This page tracks a search through 12 crystals that contain zirconium for a maximum zone-centre phonon frequency without LO shift of 821.3 cm⁻¹ within 10.0 cm⁻¹, with each candidate calculated separately in VASP 6.6.1 at the SCAN level.

Below is the mean nearest-neighbour distance of every candidate as obtained in earlier calculations.

\begin{tabular}{lrr}
\hline
candidate & structure & mean nearest-neighbour distance (Å) \\
\hline
BaZrO3 & cubic perovskite & 2.2781 \\
ZrN & rock salt & 2.2924 \\
MgZrAl2O6 & P4/mmm & 1.9479 \\
ZrAl2PbO6 & P4/mmm & 1.9820 \\
SrZrO3 & cubic perovskite & 2.2439 \\
CaZrAl2O6 & P4/mmm & 1.9641 \\
Ba2ZrSnO6 & P4/mmm & 2.2433 \\
SrZrAl2O6 & P4/mmm & 1.9770 \\
ZrBeSi & P6\_3/mmc & 2.3692 \\
Sr2ZrPbO6 & Fm-3m & 2.2462 \\
ZrPtGe & half-Heusler & 2.6520 \\
Ba2ZrPbO6 & P4/mmm & 2.2801 \\
\hline
\end{tabular}

To pick candidates, we rely on what earlier results for crystals that contain zirconium show: those with a larger mean nearest-neighbour distance mostly have a lower maximum zone-centre phonon frequency without LO shift.

1. The first candidate is SrZrAl2O6, and its maximum zone-centre phonon frequency without LO shift comes out as 835.1 cm⁻¹.
2. The target lies below this value. The next crystal should have a larger mean nearest-neighbour distance, and ZrAl2PbO6, at 1.9820 Å, is chosen. Its result is 825.9 cm⁻¹.

That matches the target of 821.3 cm⁻¹ closely enough, and this crystal is the one the search was after.